The target is a density of 8.259 g/cm³ for Ni8BiSbAs6 (Fmm2), with an accepted deviation of 0.007 g/cm³. The required strain along [001] under uniaxial stress is found from a series of SevenNet-l3i5 calculations in SevenNet 0.13.0. The available settings are limited to -3, -1.5, 0, +1.5 and +3 %, and no runs are possible at other values.

The initial setting is 0 %, for which the calculation gives 8.329 g/cm³. Because stretching a crystal usually lowers its density and the current value is too high, +1.5 % is chosen for the next run. It yields 8.294 g/cm³. From a linear estimate based on the last two results, the target is expected near +3.0 %. The closest setting that can be used is +3 %, where 8.258 g/cm³ is obtained. This is within the tolerance around the target of 8.259 g/cm³, and the search is ended after three runs.